# Picking a crystal by its minimum direct gap among crystals of three elements

The task: find, among 12 crystals of three elements, a crystal whose minimum direct gap is 5.5 eV within 0.2 eV. We run WC in GPAW 26.7.0, one candidate at a time. The crystal structures were relaxed beforehand with PBE, a different method from the one used here. The mean atomic mass of each candidate is already known and listed here.

```
candidate,structure,mean atomic mass (u)
Li2Si2O5,Ccc2,16.67
Ga3InO6,Cm,42.00
GeSiC2,P3m1,31.18
TiSiO4,Pmn2_1,23.32
LuTaO4,P2_1,69.99
YAlO3,C2/m,32.78
GaPO4,P3_121,27.45
CaSO4,F-43m,22.69
Ga2AsP,R3m,61.34
CdPdO2,Pmna,62.71
PbTiO3,I4/m,60.61
KBiTe2,R-3m,125.82
```

Among crystals of three elements, a higher mean atomic mass has mostly gone with a smaller minimum direct gap in earlier results. That guides which candidate we try.

We start with PbTiO3: 2.3 eV.

Below the target, so a lower mean atomic mass is next: Li2Si2O5 with 16.67 u. Result: 5.4 eV.

This is the crystal we were after, found after two runs.